**Targeting a specified lattice parameter c in GaB2AsN2 (P3m1) through control of pressure**

The aim is to find the pressure at which the lattice parameter c of GaB2AsN2 (P3m1) reaches 7.5431 Å, within 0.0050 Å. This is determined by a series of PBE calculations in VASP. Within this study, a crystal can be evaluated at 0, 2.5, 5, 7.5 and 10 GPa only.

The search begins at 0 GPa, where the result is 7.6257 Å. So far the value is too high. It is known that pressure usually shortens the lattice parameters. The search therefore moves to 2.5 GPa, and the result is 7.5961 Å.

A linear estimate from the last two runs places the target near 7.0 GPa. The closest setting available is 7.5 GPa, which yields 7.5424 Å. This is within the tolerance around the target, and no further runs are needed. The search required three runs in total.

The runs described above are listed below in the order in which they were carried out.

```
pressure (GPa)	c (Å)
0	7.6257
2.5	7.5961
7.5	7.5424
```